To find where the band gap of BiSb5Te6Se3 (single layer) equals 0.617 eV within 0.004 eV, we vary the strain along a shortest lattice vector under uniaxial stress and calculate each setting with PBEsol in VASP. We compute this quantity only at -1.5, 0, +0.75 and +1.5 %.

The first run, at 0 %, gives 0.598 eV. The value falls short of the target. Since one run does not reveal the direction, we calculate a second point at +1.5 % and obtain 0.526 eV. We reverse direction and run at -1.5 %, because the last step led away from the target, and obtain 0.614 eV. This result lies within the tolerance, and the search ends.

The complete set of runs, in the order we ran them, is as follows.

```
strain (%)  band gap (eV)
0                   0.598
1.5                 0.526
-1.5                0.614
```